Among 12 crystals that contain iodine, one with a density of 10.283 g/cm³, within 0.200 g/cm³, is sought. The density is calculated for one candidate after another with LDA in SIESTA. Values of the mean atomic mass are known for all candidates and are summarised below.

| candidate | structure | mean atomic mass (u) |
|---|---|---|
| MgSnI2O2 | Pmm2 | 71.5 |
| MgGeI2O2 | Pmm2 | 63.8 |
| WMoAs2I2 | P-6m2 | 113.9 |
| CaI2 | Pnnm | 98.0 |
| WMoP2I2 | P-6m2 | 99.3 |
| WMoBi2I2 | P-6m2 | 158.6 |
| NbBiI | P3m1 | 142.9 |
| Cs2NiAsI | Ima2 | 105.3 |
| Ca4BiI5 | I4/mmm | 100.4 |
| Cs2SnI5Br | I4mm | 122.1 |
| WMoSb2I2 | P-6m2 | 129.5 |
| WSbI | P-6m2 | 144.2 |

Among crystals that contain iodine, a higher density is mostly seen where the mean atomic mass is higher, according to earlier results. This guides the selection.

The first candidate is Cs2SnI5Br, for which a density of 5.390 g/cm³ is obtained. The value lies below the target. The next candidate, WSbI, has a higher mean atomic mass (144.2 u) and yields 10.352 g/cm³. This crystal is therefore the one sought, and the search is ended.